At which biaxial strain in the (10-10) plane does the volume per atom of Mg2TiSnO6 (R3) reach 10.68 Å³, within 0.02 Å³? This section answers the question with rigid-ion Morse calculations in LAMMPS 22 Jul 2025. The set of allowed settings is limited to -3.6, -2.4, -1.2 and 0 %.

A first calculation at −3.6 % yields 10.51 Å³. To correct a value that is too low, we use the fact that stretching a crystal usually gives it more volume. This leads to −1.2 %, and the run gives 10.83 Å³. Following a straight line through the last two points, the target should lie near −2.3 %. So the next run is at −2.4 %, the closest setting, and gives 10.67 Å³. That is close enough to 10.68 Å³, and no further runs are needed.